Out of 13 crystals that contain arsenic, the goal is one with a minimum direct gap of 0.85 eV, within 0.08 eV. Candidates are calculated one after another with WC in Elk 10.4.9. Before these calculations, the structures had been relaxed with a different method, PBEsol.

The table below gives the known mean atomic mass of each candidate.

```
candidate     structure  mean atomic mass (u)
KSr2AsCl2         P-6m2                  60.0
Al4SbAsP2          Pmm2                  45.8
Al3AsP2            P3m1                  36.3
Al2GaAs3           P3m1                  58.1
Al3SbAs2           Imm2                  58.8
KZnAs          P6_3/mmc                  59.8
AlGa2AsP2          P3m1                  50.5
BAs         zinc blende                  42.9
Ga2AsP             P3m1                  61.3
AlInAsP            Pmm2                  61.9
KZnAs             P-6m2                  59.8
BaCaLi2As2        P-3m1                  56.9
BAs            wurtzite                  42.9
```

For crystals that contain arsenic, previous results suggest that the mean atomic mass and the minimum direct gap tend to move in opposite directions. So a candidate with a higher mean atomic mass is likely to have a smaller minimum direct gap. The first candidate is Al3AsP2, and its minimum direct gap comes out at 2.36 eV. To bring the value down, the next candidate needs a higher mean atomic mass. That is BaCaLi2As2, with 56.9 u, which gives 0.86 eV. So this crystal is the one, found after two runs.